# Finding the biaxial strain in the (001) plane that gives Y2Sc3N5 (C2/m) a chosen volume per atom

Which biaxial strain in the (001) plane gives Y2Sc3N5 (C2/m) a volume per atom of 12.66 Å³, within 0.03 Å³? We find out by calculation with MACE-MPA-0+D3(BJ) in MACE. Runs are available only at -1.5, -0.75, 0, +0.75 and +1.5 %.

We begin at 0 %. The result is 12.61 Å³. So far the value is too low. We know that stretching a crystal usually gives it more volume. The search therefore moves to +0.75 %. The result is 12.75 Å³. No available setting meets the target of 12.66 Å³. The neighbours 0 % and +0.75 % bracket it. Both results miss by more than the tolerance. The nearer one is 0 %, at 12.61 Å³. Between the two, a straight line crosses the target near +0.27 %.